This part of the data set records a search for the biaxial strain in the (0001) plane that brings the mean nearest-neighbour distance of Zr2Hf3N5 (R-3m) to 2.257 Å, to within 0.002 Å, using calculations with PET-MAD-S 1.6 in UPET. The settings available for runs are -2, -1, 0, +1 and +2 %, and each run uses exactly one of them.

The initial run is made at 0 % and gives 2.263 Å.

The result up to here was too high. Given that stretching a crystal usually moves its atoms apart, the appropriate next setting was -2 %, and it gave 2.248 Å.

From a straight line through the previous two points, the target should lie at about -0.8 %. The run at -1 %, the closest setting available, returns 2.256 Å.

That result lies close enough to the target of 2.257 Å, and no further runs were needed.